Which share of Pd replaced by Ru gives Ni2Pd3PtSi3 (Amm2) a density of states near the Fermi level of 0.68 states/eV per atom within 0.02 states/eV per atom? Calculations with PBE in CP2K answer this. Calculations are available only at 0, 33.3, 66.7 and 100 %.

A first calculation at 66.7 % returns 0.63 states/eV per atom. With the value too low and only one point so far, the next calculation is placed at 100 %, which yields 0.72 states/eV per atom. Neither 66.7 % nor 100 % gives a result within the tolerance, although the target of 0.68 states/eV per atom lies between them and no setting exists in between. The best is 100 %, with 0.72 states/eV per atom. A straight line through both results meets the target at roughly 85 %.